# Which of the crystals that contain magnesium meets a target band gap?

Which of 15 crystals that contain magnesium has a band gap of 5.2 eV, within 0.2 eV? To answer this, the band gap is calculated candidate by candidate at the r2SCAN+rVV10 level using VASP. Structural relaxation was carried out beforehand at the PBE+D3(BJ) level. Each candidate is listed below together with its mean atomic mass, which is known beforehand.

| candidate | structure | mean atomic mass (u) |
|---|---|---|
| MgCdCl4 | C2/m | 46.42 |
| Mg4H2O5 | P-3m1 | 16.29 |
| MgSn2O3 | P2_1/m | 51.62 |
| Mg2ZnCl6 | C2/m | 36.30 |
| Mg4I3Br5 | Cm | 73.12 |
| Mg4I5Br3 | Cm | 80.95 |
| MgZnSn2O4 | I4mm | 48.89 |
| MgSnO2 | P2_1/m | 43.75 |
| MgF2 | R-3m | 20.77 |
| MgSn5O6 | Cm | 59.49 |
| Sr2MgCu2Bi2O8 | I4/mmm | 58.17 |
| MgZnSn2O4 | P4mm | 48.89 |
| MgPbI2O2 | Pmm2 | 86.22 |
| MgSn2O3 | C2/m | 51.62 |
| MgI2 | CdI2 type | 92.70 |

Earlier results for crystals that contain magnesium indicate that those with a higher mean atomic mass mostly have a smaller band gap, and this trend guides the choice of candidates.

For the first candidate, MgI2, the calculated band gap is 4.1 eV.

With the value too low, a lower mean atomic mass is sought, and Mg4I5Br3 (80.95 u) is selected. It returns 4.2 eV.

As this falls short of the target, a crystal with a lower mean atomic mass is chosen next: Mg4I3Br5, with 73.12 u, which gives 4.4 eV.

Joining the two most recent results with a straight line indicates a mean atomic mass of roughly 41.80 u. MgSnO2, at 43.75 u, is the closest remaining choice and returns 1.9 eV.

With MgSnO2, the result diverges from the target despite the rule of thumb, suggesting that factors other than the mean atomic mass also play a role. The search goes on. Since the result lies below the target, the next candidate should have a lower mean atomic mass. The choice is Mg4H2O5 (16.29 u), giving 5.2 eV.

The result agrees with 5.2 eV within the tolerance, so this crystal is the one sought.